Calculations with PBEsol in ABINIT 10.8.3, one candidate at a time, are used to find which of 12 crystals of three elements has a band gap of 5.064 eV, within 0.200 eV.

The following table gives the known mean atomic mass of each candidate.

| candidate | mean atomic mass (u) |
|---|---|
| Hf3SnC2 (P-3m1) | 113.0 |
| Rb3SbBr6 (Fm-3m) | 85.8 |
| MgZnO2 (C2/m) | 30.4 |
| Al7InN8 (Cmmm) | 26.0 |
| BaTiS4 (C2/c) | 52.2 |
| Ga3P2N (P3m1) | 47.5 |
| Li3ICl2 (I4/mmm) | 36.4 |
| NiSnSb (half-Heusler) | 99.7 |
| TaVSe5 (I4mm) | 89.5 |
| ScBN2 (P-6m2) | 20.9 |
| Si3GeO8 (P-4) | 23.7 |
| Al2Si2O7 (C2/c) | 20.2 |

We can be guided by a trend seen before in crystals of three elements: those with a higher mean atomic mass mostly have a smaller band gap.

Our first choice is TaVSe5, which gives 0.000 eV.

We are below the target, so we move to Al2Si2O7, with a lower mean atomic mass of 20.2 u. Its result is 5.127 eV.

Since this crystal meets the target, the search is finished after two runs.